We search 11 point defects in crystals that contain silicon for a substitution energy of 0.42 eV, allowing a deviation of 0.10 eV. The calculations, one candidate at a time, use PET-OMAD-S+D3(BJ) in UPET.

The following table shows the distance to the site's neighbours for each candidate, as obtained in earlier calculations.

```json
[
  {"candidate": "SiO2", "crystal structure": "C2/c", "defect": "Ge-doped, cell of 36 atoms", "mean distance to neighbours (Å)": 1.73},
  {"candidate": "Si7Ge6C", "crystal structure": "R3", "defect": "B-doped, cell of 28 atoms", "mean distance to neighbours (Å)": 2.07},
  {"candidate": "SiGeO4", "crystal structure": "P-42_1m", "defect": "Ga-doped, cell of 24 atoms", "mean distance to neighbours (Å)": 1.93},
  {"candidate": "MgSiAs2", "crystal structure": "I-42d", "defect": "Te-doped, cell of 32 atoms", "mean distance to neighbours (Å)": 2.69},
  {"candidate": "Si7Ge2C3", "crystal structure": "Cm", "defect": "As-doped, cell of 36 atoms", "mean distance to neighbours (Å)": 2.35},
  {"candidate": "Ru4Si3Ge", "crystal structure": "R3", "defect": "Al-doped, cell of 32 atoms", "mean distance to neighbours (Å)": 2.68},
  {"candidate": "SiGe3O8", "crystal structure": "Pmmm", "defect": "Sb-doped, cell of 48 atoms", "mean distance to neighbours (Å)": 1.95},
  {"candidate": "SiGe7", "crystal structure": "Pmn2_1", "defect": "Al-doped, cell of 32 atoms", "mean distance to neighbours (Å)": 2.42},
  {"candidate": "GeSiC2", "crystal structure": "P-6m2", "defect": "As-doped, cell of 36 atoms", "mean distance to neighbours (Å)": 2.24},
  {"candidate": "SiC", "crystal structure": "P6_3mc", "defect": "B-doped, cell of 32 atoms", "mean distance to neighbours (Å)": 1.92},
  {"candidate": "Si5SnC6", "crystal structure": "R3", "defect": "N-doped, cell of 24 atoms", "mean distance to neighbours (Å)": 1.97}
]
```

The choice of candidates is guided by earlier results for point defects in crystals that contain silicon, in which a larger distance to the site's neighbours mostly comes with a lower substitution energy.

We start with Al-doped Ru4Si3Ge, whose substitution energy comes out as -0.48 eV. The result lies below the target. Following the rule of thumb, we pick a crystal whose distance to the site's neighbours is smaller, namely Al-doped SiGe7 (2.42 Å), and obtain 0.33 eV. This crystal is therefore the one we were looking for, and the search ends here.